The question addressed is at which biaxial strain in the (0001) plane the maximum atomic spin moment of TiFe2 (P6_3/mmc) comes to 0.85 μB, within 0.01 μB. It is answered with AM05 calculations in VASP 6.6.1. The crystal structures had been relaxed beforehand with PBEsol. Calculations can be carried out at -4.5, -3, -1.5 and 0 % and at no other settings.

The first run, at -4.5 %, gives 0.76 μB. -1.5 % was chosen next and gave 0.84 μB. It was selected because the first run, made at an extreme setting, gave a value that was too low, which leaves only the settings on one side. The target of 0.85 μB is met at -1.5 %, with 0.84 μB, after two runs.